Here I looked for the strain along [001] under uniaxial stress that gives ZrTi3O8 (C222) a volume per atom of 12.656 Å³, allowing a deviation of 0.004 Å³. All runs used MACE-MPA-0 in MACE. One thing to be aware of is that the setting cannot be varied freely. Runs are possible at -1, 0, +1 and +2 % and at no other values.

Starting at 0 %, the value is 12.601 Å³.

The current result is too low, and stretching a crystal usually gives it more volume. Putting those two together, the next setting to try was +2 %. It gave 12.655 Å³.

That is within the tolerance, so the search stops here.